Screening films that contain aluminium for a chosen band gap

I go through 15 films that contain aluminium one by one, calculating the band gap with PBEsol in VASP, until one is within 0.070 eV of 1.781 eV.

The mean nearest-neighbour distance of every candidate is known from earlier calculations. I list them here.

```
candidate            crystal structure                     film  mean nearest-neighbour distance (Å)
Al4CoRh2Ru(110)                   P4mm                    8.3 Å                                2.493
YAl2N3(110)                     Cmc2_1                    5.0 Å                                1.899
AlInAsP(100)                    Pmn2_1                    4.1 Å                                2.386
AlGaAsN(11-20)                     R3m                    5.3 Å                                2.021
Al2CdSnSb4(010)                     Cm                   11.2 Å                                2.692
Mg4AlSb(11-20)                    R-3m                    4.7 Å                                2.763
Sr5Al3Ga5Cd2(11-20)                  –  11 Å, Cd at the surface                                2.821
Y2Al3Ga5N10(110)                     –   10 Å, Y at the surface                                2.043
AlAs(110)                  zinc blende                    6.0 Å                                2.447
TiAl(100)                       P4/nmm                    7.0 Å                                2.699
Al5Co(001)                        P2/m                    6.5 Å                                2.603
MgAl2(0001)                          –   7 Å, Al at the surface                                2.960
Al9Pt2(001)                     P2_1/c                   13.2 Å                                2.520
ScAlN2(010)                       C2/m                    6.0 Å                                1.940
Al2GaIn3As3P3(010)                  Cm                   12.3 Å                                2.417
```

My choice follows earlier results for films that contain aluminium, in which a larger mean nearest-neighbour distance mostly came with a smaller band gap.

The first crystal I calculate is MgAl2(0001), with a band gap of 0.000 eV. Too low, so next a crystal with a smaller mean nearest-neighbour distance: AlGaAsN(11-20), at 2.021 Å. It gives 0.507 eV. Below target, so I go to YAl2N3(110), with a smaller mean nearest-neighbour distance of 1.899 Å, and get 1.758 eV. It matches 1.781 eV within the tolerance, so this is the crystal I wanted.